## Finding the thickness of a film with (110) faces at which CuAu (P4/mmm) reaches a given mean nearest-neighbour distance

Our task is to locate the thickness of a film with (110) faces that brings the mean nearest-neighbour distance of CuAu (P4/mmm) to 2.639 Å, within 0.004 Å, by means of PBE calculations in Quantum ESPRESSO. The admissible settings for a run are 4, 6.1, 8.1 and 10.1 Å. No other values can be treated.

The calculation at 8.1 Å, our starting point, gives 2.705 Å. Because the value is too high and its dependence on the setting is not yet known, a second run follows at 10.1 Å. It gives 2.708 Å. The value has moved the wrong way, so the next setting, 6.1 Å, lies on the other side. It gives 2.704 Å. The change was in the right sense but too small. The next run is therefore made further on, at 4 Å, and gives 2.638 Å. The result therefore meets the target within the tolerance. In total, four runs were needed.